Question for this entry: at which share of Ge replaced by Si does the Poisson's ratio of NdMn6Ge6 (P6/mmm) come to 0.237 (within 0.002)? I answer it with MACE-MPA-0 runs in MACE. The settings open to me are 16.7, 50, 83.3 and 100 %, and nothing else.

Run 1 at 50 %: 0.221. That is too low, and one run does not tell me which way to go, so I made a second run at 83.3 %. It gives 0.236. That matches 0.237 within tolerance. Done.